Finding the pressure at which KYS2 (R-3m) reaches a target volume per atom

We look for the pressure that brings the volume per atom of KYS2 (R-3m) to 24.9 Å³ (tolerance 0.1 Å³), using PBE in GPAW 26.7.0. Runs are possible only at 0, 1, 2 and 3 GPa.

At 0 GPa, the first result is 26.0 Å³.

The value so far is too high. Since pressure lowers the volume per atom, the next run uses 1 GPa. It gives 25.5 Å³.

The last two runs, joined by a straight line, point to about 2.2 GPa. The next run, at 2 GPa, the nearest available setting, gives 25.0 Å³.

This meets the target of 24.9 Å³ within the tolerance, and the search stops.